**Screening crystals of space group I4_1/a for a target volume per atom**

Among 14 crystals of space group I4_1/a, a crystal with a volume per atom of 9.9 Å³, within 0.7 Å³, was sought. Candidates were calculated one after another using r2SCAN in VASP. Each candidate is listed below with its mean atomic mass, which was known before the search.

```
candidate  mean atomic mass (u)
ZrSiO4                     30.6
BaAu2O4                    85.0
SrAu2O4                    77.9
GeSnO4                     42.6
HfV2H4                     40.6
CaNi2O4                    31.6
KTcS4                      44.1
BiAsO4                     58.0
AuSn4                     134.4
SrMoS4                     52.0
HfSnO4                     60.2
MgMn2O4                    28.3
SrMoO4                     41.3
CaAu2O4                    71.1
```

Among crystals of space group I4_1/a, a higher mean atomic mass had mostly gone with a larger volume per atom in earlier results, and the choice was guided by this.

For the first candidate, BaAu2O4, the calculated volume per atom was 15.4 Å³. The result was above the target, so the next candidate had a lower mean atomic mass. This was HfSnO4 (60.2 u), which gave 11.2 Å³. The last two results, joined by a straight line, suggested a mean atomic mass of about 52.5 u. The next run was therefore for SrMoS4, at 52.0 u, and gave 26.3 Å³. Contrary to the rule of thumb, SrMoS4 moved the result away from the target. This showed that mean atomic mass alone did not decide the outcome, and the search went on. To bring the value down toward the target, ZrSiO4 was taken next for its lower mean atomic mass of 30.6 u. The result was 9.9 Å³. The tolerance was met with this crystal, and the search ended.